**Finding the biaxial strain in the (0001) plane that gives HfSnO4 (P-3m1) a chosen strain normal to the plane**

We want the biaxial strain in the (0001) plane at which HfSnO4 (P-3m1) has a strain normal to the plane of -1.03 %, within 0.10 %. To find it, runs are made with PBE+D3(BJ) in VASP. Calculations can be run only at the following settings: -2, -1, +1 and +2 %.

We begin at +2 %, which gives -1.29 %.
The value so far is too low. Since a crystal that is stretched in a plane usually gets thinner across it, the next setting to try is +1 %, which gives -0.64 %.
Since +1 % and +2 % are adjacent settings whose results lie on opposite sides of -1.03 %, and neither is close enough, no setting satisfies the tolerance. The best available is +2 %, which gives -1.29 %. Linear interpolation suggests the target would lie at about +1.6 %.